Aim of this series: the pressure giving MgZn2SnO4 (C2/m) a minimum direct gap of 1.250 eV within 0.030 eV, found from runs with SCAN in VASP 6.6.1. Geometry: relaxed with r2SCAN prior to the calculations recorded here. The runs were limited to 0, 4, 8 and 12 GPa. No other settings were possible.

A first calculation at 4 GPa gave 1.428 eV. Since the value was too high and one run gave no direction, the next run was placed at 0 GPa. Result: 1.629 eV. The last two results, joined by a straight line, put the target near 7.5 GPa. The next run was at 8 GPa, the closest available, and gave 1.245 eV. That met the target within the tolerance. The search was closed after three runs.

The runs were as follows, in the order they were done.

| pressure (GPa) | minimum direct gap (eV) |
|---|---|
| 4 | 1.428 |
| 0 | 1.629 |
| 8 | 1.245 |